## Share of Ti replaced by Hf as a handle on the distance to the site's neighbours of Ti (hcp)

So, for Ti (hcp), we're looking for the share of Ti replaced by Hf where the distance to the site's neighbours comes out at 2.917 Å, within 0.001 Å. Each run is a PBEsol calculation in VASP 6.6.1. Our options for the calculation are 0, 2.78, 4.17 and 6.25 %. Any answer has to be one of these.

We start at 4.17 % and get 2.914 Å.
Since the value is below the target and one run doesn't show the direction, we add a second run at 6.25 %, which gives 2.917 Å.
Close enough to 2.917 Å, and the search ends after two runs.